**Searching crystals of space group P3m1 for a chosen quasiparticle mass enhancement**

Our goal is a quasiparticle mass enhancement of 1.14, within 0.01, among 12 crystals of space group P3m1. We compute the quasiparticle mass enhancement of one candidate after another with PBEsol+DMFT in w2dynamics. The calculations start from crystal structures that r2SCAN has already relaxed. The calculations assume a paramagnet at 600 K. Earlier calculations give the maximum lasting d-shell moment of each candidate:

```
candidate	max. lasting moment of a d shell (μB)
Ti2Ta2CN	0.2
Nb2W2CN3	0.1
HfNbAlN3	0.1
TaNb2WC2	0.1
In3NiAg	0.0
MoSi2C3	0.2
ZrHfTiN3	0.1
ZrNb2WN4	0.1
Ta2Nb2CN3	0.1
NbSi2C3	0.2
Nb2V2CN3	0.2
Al3CoNiRu	0.2
```

For crystals of space group P3m1, earlier results link a larger maximum lasting d-shell moment to a larger quasiparticle mass enhancement in most cases. We let this steer the search.

First we calculate TaNb2WC2, which gives a quasiparticle mass enhancement of 1.05. Too low. A larger maximum lasting d-shell moment should help, so we try Ti2Ta2CN (0.2 μB) and get 1.14. That value matches the target, 1.14, and the search ends after two runs.